Adjustment of biaxial strain in the (0001) plane to meet a mean nearest-neighbour distance specification for GaS (R-3m)

To find the biaxial strain in the (0001) plane that brings the mean nearest-neighbour distance of GaS (R-3m) to 2.3251 Å (within 0.0030 Å), a series of SevenNet-0+D3(BJ) calculations was run in SevenNet. Only the following settings can be checked: -2.4, -1.2, 0, +1.2 and +2.4 %.

A first calculation at 0 % returns 2.3398 Å. The value so far is too high. Since stretching a crystal usually moves its atoms apart, the next run moves to -2.4 %, which gives 2.3119 Å. Drawing a straight line through the last two results puts the target near -1.3 %. At -1.2 %, the nearest setting available, the result is 2.3256 Å. This lies within tolerance of the target of 2.3251 Å, and the search ends after three runs.